## Tuning the volume per atom of NiH2O2 (P-3m1) by pressure

This memo reports a search for the pressure at which NiH2O2 (P-3m1) has a volume per atom of 7.38 Å³, to within 0.01 Å³. All runs use r2SCAN+rVV10 in VASP. Runs are available only at 0, 0.5, 1 and 2 GPa.

First, at 0 GPa: 7.44 Å³.
Current result: too high. It is known that pressure lowers the volume per atom. That points to 1 GPa, which gives 7.34 Å³.
On a linear estimate the target lies at about 0.60 GPa. Running at the nearest available setting, 0.5 GPa, yields 7.38 Å³.
This lies within tolerance of the target of 7.38 Å³, and the search ends after three runs.